The task is to find, among 12 crystals that contain beryllium, a crystal with an effective electron mass of 0.168 mₑ, to within 0.020 mₑ. Each candidate is calculated separately with r2SCAN in VASP. For each candidate the minimum direct gap is already known from previous calculations, as shown below.

| candidate | structure | minimum direct gap (eV) |
|---|---|---|
| Be4TeSe3 | P-43m | 2.49 |
| KBe2BH2O3 | R32 | 5.61 |
| BeSO4 | F-43m | 6.77 |
| Sc2BeP2S | P-6m2 | 1.47 |
| Be4Te3Se | P-43m | 2.37 |
| BeCd2SeS2 | Imm2 | 2.06 |
| BeSn2Pb3Te6 | C2/m | 0.38 |
| NaBeAgF4 | P6_3 | 3.03 |
| BeCd2Te2Se | I-4m2 | 1.42 |
| ZnBeCd3Te4Se | C222 | 1.40 |
| ZnBePbSe3 | P3m1 | 1.15 |
| BeS | P4_2/mnm | 4.39 |

Earlier results for crystals that contain beryllium suggest a rule. Those with a larger minimum direct gap mostly show a larger effective electron mass, and this steers the choice. The first candidate is BeS. Its effective electron mass comes out as 0.462 mₑ. The value is too high. BeCd2SeS2, with a smaller minimum direct gap of 2.06 eV, comes next and gives 0.191 mₑ. A straight line through the last two results puts the target at a minimum direct gap of about 1.86 eV. Of those left, Sc2BeP2S comes nearest (1.47 eV), and it gives 0.639 mₑ. Sc2BeP2S does not follow the rule of thumb: its result lies further from the target. Other factors besides the minimum direct gap matter, so we continue. Since the value is above the target, the next choice is BeSn2Pb3Te6, whose minimum direct gap is smaller at 0.38 eV. The result is 0.168 mₑ. This crystal meets the target of 0.168 mₑ, and the search stops here.